Control of the mean nearest-neighbour distance of HfS2 (CdI2 type) by the share of Hf replaced by Zr

We ask at which share of Hf replaced by Zr the mean nearest-neighbour distance of HfS2 (CdI2 type) reaches 2.542 Å within 0.001 Å, and answer this with HSE06+D3 calculations in VASP. We compute this quantity only at 0, 25, 50, 75 and 100 %.

A first calculation at 100 % gives 2.556 Å. The search starts at one end of the range, where the value turns out too high. The remaining settings all lie on one side, and the run with 50 % returns 2.537 Å. The target lies between the results at 50 % and 100 %, so we run at 75 % next, which gives 2.542 Å. This run satisfies the tolerance and completes the search.